# Finding the pressure that sets the band gap of NaLiNb2O6 (R3)

Task: find the pressure at which NaLiNb2O6 (R3) has a band gap of 5.119 eV, within 0.006 eV. The runs use HSE06@PBE in GPAW. The geometries used here were relaxed with another method, PBEsol. We can run the calculation at 0, 2, 4 and 8 GPa only.

At 0 GPa, the first run gives 5.068 eV. Run one used an end setting and came out too low. That leaves settings on one side only. Next is 2 GPa, which gives 5.096 eV. A linear estimate from the last two runs gives about 3.6 GPa. The closest setting we can use is 4 GPa. The result is 5.120 eV. The run at 4 GPa gives 5.120 eV, which meets the target of 5.119 eV.